Using PBEsol in the unnamed code, we calculate the lattice parameter a of ZrNbN2 (P4/mmm) at several settings of the share of Nb replaced by Ti, looking for the one that gives 4.424 Å within 0.003 Å. Runs are available at 0, 33.3, 66.7 and 100 % and at no other settings.

We start at 0 % and get 4.466 Å. The value from the first run, made at the end of the range, is too high. The remaining settings all lie on one side, so 33.3 % comes next. It yields 4.444 Å. Drawing a straight line through the last two results, we expect the target near 64 %. We run at 66.7 %, the closest setting we can use, and get 4.423 Å. This is within the tolerance of the target, so the search ends here after three runs.